Reaching a chosen Poisson's ratio in HfPtSi (half-Heusler) by adjusting biaxial strain in the (001) plane

Calculations with PBEsol in Quantum ESPRESSO are used to determine the biaxial strain in the (001) plane at which the Poisson's ratio of HfPtSi (half-Heusler) comes to 0.326, within a tolerance of 0.001. The settings available for the runs are limited to -1.2, 0, +1.2 and +2.4 %.

A first calculation at 0 % returns 0.321. The value so far lies below the target. Since one run cannot show the direction to go, we try +1.2 % next and obtain 0.317. Drawing a straight line through the two latest results, we expect the target near -1.5 %. We therefore run at -1.2 %, the closest setting available, and obtain 0.326. Since this is within the tolerance, no further runs are needed, and the search ends after three runs.